## Crystals that contain gallium: a search by mean nearest-neighbour distance

I look among 10 crystals that contain gallium for one with a mean nearest-neighbour distance of 2.5900 Å, within 0.0600 Å. Each candidate is calculated separately with PBE+D3(BJ) in VASP 6.6.1.

The mean atomic mass of each candidate is already known and listed below.

<table>
<tr><th>candidate</th><th>structure</th><th>mean atomic mass (u)</th></tr>
<tr><td>GaB3PN3</td><td>Cm</td><td>21.9</td></tr>
<tr><td>Ga4Sb3P</td><td>P-43m</td><td>84.4</td></tr>
<tr><td>Ga3InS4</td><td>P3m1</td><td>56.5</td></tr>
<tr><td>GaBiI</td><td>P-3m1</td><td>135.2</td></tr>
<tr><td>GaCuO2</td><td>P4mm</td><td>41.3</td></tr>
<tr><td>AlGa2InS4</td><td>P3m1</td><td>51.2</td></tr>
<tr><td>GaBi2SbTe6</td><td>Cm</td><td>137.5</td></tr>
<tr><td>GaIn5Se6</td><td>Cm</td><td>93.1</td></tr>
<tr><td>GaTe</td><td>R3m</td><td>98.7</td></tr>
<tr><td>GaB5PN5</td><td>Amm2</td><td>18.7</td></tr>
</table>

Earlier results for crystals that contain gallium show that those with a higher mean atomic mass mostly have a larger mean nearest-neighbour distance. I use this to choose the next candidate. The first candidate is GaB5PN5, and its mean nearest-neighbour distance comes out as 1.5042 Å. Too low. The next candidate should have a higher mean atomic mass, so I pick GaTe (98.7 u), which gives 2.5606 Å. This is the crystal I was looking for, so the search ends after two runs.